This search determined the number of layers at which the band gap of ZrS2 (CdI2 type) equalled 1.953 eV within 0.010 eV, using HSE06 in Quantum ESPRESSO. Structural relaxation had been carried out earlier with a different method, r2SCAN+D3(BJ). Only the settings 1, 2, 3 and 5 layers were open to calculation.

Starting at 5 layers, the calculation returned 1.760 eV. The value from the first run was too low, and that run had already used a setting at the limit of the range. This left settings on one side only. The run with 2 layers gave 1.950 eV. This was within the tolerance, and the search ended.